**Choice of the biaxial strain in the (11-20) plane for a wanted maximum zone-centre phonon frequency without LO shift in AlP (wurtzite)**

For AlP (wurtzite), a maximum zone-centre phonon frequency without LO shift of 459.5 cm⁻¹ is wanted, within 1.0 cm⁻¹. The biaxial strain in the (11-20) plane that gives it is found from WC calculations in SIESTA 5.4.2. Runs are possible only at -3.6, -2.4, -1.2 and 0 %.

The search is started at 0 %. The result is 438.6 cm⁻¹. Too low a value was returned by the first run. That run had been made at an extreme setting. For this reason the remaining candidates all lie on one side, and −2.4 % is taken next. The result is 452.8 cm⁻¹.

A straight line through the last two results points to about −3.5 %. The closest available setting, −3.6 %, gives 458.8 cm⁻¹. This lies within the tolerance of the target. The search is finished after three runs.

The table below lists each run from the text above. The order is that in which the runs were made.

```json
[
  {"strain (%)": 0, "max. phonon at Γ, no LO shift (cm⁻¹)": 438.6},
  {"strain (%)": -2.4, "max. phonon at Γ, no LO shift (cm⁻¹)": 452.8},
  {"strain (%)": -3.6, "max. phonon at Γ, no LO shift (cm⁻¹)": 458.8}
]
```